The biaxial strain in the (001) plane required for the volume per atom of Cd4HgS5 (Imm2) to reach 25.242 Å³, within a tolerance of 0.010 Å³, is located by a series of r2SCAN+rVV10 runs in the unnamed code. Only the settings 0, +1, +2 and +3 % were accessible to the calculations.

At 0 %, a value of 25.142 Å³ is obtained. Because stretching a crystal usually gives it more volume and the current value was too low, +2 % was chosen for the next run, giving 25.316 Å³. The target is estimated at roughly +1.1 % by a straight line through the last two points. The calculation is performed at the nearest available setting, +1 %, giving 25.240 Å³. The target of 25.242 Å³ is thus met at +1 %, with 25.240 Å³, after three runs.

The runs are summarized below in chronological order.

```
strain (%),volume per atom (Å³)
0,25.142
2,25.316
1,25.240
```